Adjusting the shear strain between [1-100] and [11-20] to reach a wanted mean nearest-neighbour distance in Ti2TaSiC2 (P3m1)

Problem: at which shear strain between [1-100] and [11-20] does the mean nearest-neighbour distance of Ti2TaSiC2 (P3m1) reach 2.2096 Å, within 0.0010 Å? We answer this with calculations using PBEsol in Quantum ESPRESSO. The allowed settings are 0, +1.5, +3 and +4.5 %, and no others.

A first calculation at 0 % yields 2.2122 Å. The first setting lies at the end of the range. Its value is too high. So the search continues on the one side that is left, with +3 %. This gives 2.2000 Å. The results at 0 % and +3 % bracket the target. The next run is at +1.5 %, between the two. This gives 2.2060 Å. No available setting meets the tolerance. The target 2.2096 Å falls between the results for 0 % and +1.5 %, which are neighbours. We report 0 % as the closest, giving 2.2122 Å. Linear interpolation puts the target near +0.6 %.